We look for the share of S replaced by Se that brings the mean nearest-neighbour distance of SiS2 (single layer) to 2.1621 Å, to within 0.0060 Å, with PBE calculations run in the unnamed plane-wave code. Only 0, 12.5, 50, 75 and 100 % are available as settings for the runs.

The first run, at 0 %, gives 2.1455 Å. With the starting setting at one end of the range giving too low a value, all remaining candidates lie on one side. Running 50 % gives 2.1991 Å. A straight line through the last two results points to roughly 15 %. We take 12.5 %, the nearest setting available, and get 2.1594 Å. After three runs, the search ends at 12.5 % with 2.1594 Å, which meets the target of 2.1621 Å.